Here the search is over 10 crystals of three elements for an elastic constant C33 of 236 GPa, allowing 5 GPa. The calculations are done one at a time with PBE+D3 in CP2K 2026.2.

Earlier calculations give the volume per atom for every candidate, listed below.

| candidate | structure | volume per atom (Å³) |
|---|---|---|
| In2SeS | P-6m2 | 28.55 |
| Ca4SbAs | I4mm | 29.14 |
| LiSbSe2 | R-3m | 23.11 |
| GaAlAs2 | P4/mmm | 18.80 |
| Rb2IBr | P4/mmm | 41.38 |
| K2IBr | P4/mmm | 37.06 |
| GaInS3 | R3c | 20.40 |
| Al2SbAs | P-4m2 | 26.40 |
| LiAgF2 | R-3m | 12.20 |
| Al3Sb2As | I-4m2 | 27.50 |

For crystals of three elements, earlier results show that those with a larger volume per atom mostly have a lower elastic constant C33. That helps decide which candidate to try next. First up is Rb2IBr, and its elastic constant C33 is 29 GPa. That falls short, so the next candidate is LiAgF2, with a smaller volume per atom of 12.20 Å³. Its result is 235 GPa. This crystal matches the target within tolerance, which ends the search.